To find the pressure at which the lattice parameter a of CrSi2 (P6_422) comes to 4.332 Å, give or take 0.001 Å, I did a series of PET-OMat-S+D3(BJ) runs in UPET. Runs are possible at 0, 1.5, 3 and 4.5 GPa and at no other settings.

I started at 0 GPa, which gives 4.353 Å. The result so far is too high. Since pressure usually shortens the lattice parameters, I moved to 1.5 GPa, which gives 4.342 Å. Drawing a straight line through the last two results puts the target near 2.9 GPa. So next is 3 GPa, giving 4.332 Å. That is within the tolerance, so the search ends here.